# Finding the biaxial strain in the (0001) plane that gives CdHgS2 (R3m) its target volume per atom

At which biaxial strain in the (0001) plane does the volume per atom of CdHgS2 (R3m) hit 24.40 Å³, within 0.06 Å³? We find out by running PET-OMAD-S calculations in UPET. The settings available for runs are -2.4, -1.2, 0, +1.2 and +2.4 %, and only those.

At 0 %, the first result is 25.02 Å³.

So far the result is too high. We know that stretching a crystal usually gives it more volume, so that points to −2.4 % as the next setting. It gives 24.38 Å³.

That is inside the tolerance, so the search stops here after two runs.

An interpolation between the runs gives about −2.33 % as the setting for exactly 24.40 Å³.